There are 14 crystals that contain zinc to choose from. We look for one with a band gap of 1.212 eV, within 0.070 eV, calculating one candidate at a time with WC in FLEUR. The structures used here come from an earlier relaxation with r2SCAN. The following table gives the known mean atomic mass of each candidate.

```
candidate	mean atomic mass (u)
Hf4ZnPt (C2/m)	162.40
ZnAu3 (Cmmm)	164.07
ZnGeO3 (R3c)	37.20
ZnS (wurtzite)	48.72
TiZnIr2 (Heusler)	124.42
ZnHgTeSe (P3m1)	118.14
CdZnS2 (P3m1)	60.48
ZnInAsSe (R3m)	83.52
ZnTe (wurtzite)	96.49
ZnCd2S3 (I-4m2)	64.40
Mg2ZnHgS4 (I-42m)	55.35
MgZnO2 (R3m)	30.42
ZnCd3Se2S2 (P3m1)	78.08
Zn2PBr (P-6m2)	60.41
```

Among crystals that contain zinc, a higher mean atomic mass has in earlier results mostly gone together with a smaller band gap. The search draws on this tendency. For ZnCd2S3, the first candidate, the calculation yields 1.128 eV. The result falls short of the target. We therefore turn to CdZnS2, whose mean atomic mass of 60.48 u is lower. Its value is 1.164 eV. This value is close enough to the target of 1.212 eV. The search among the crystals ends here.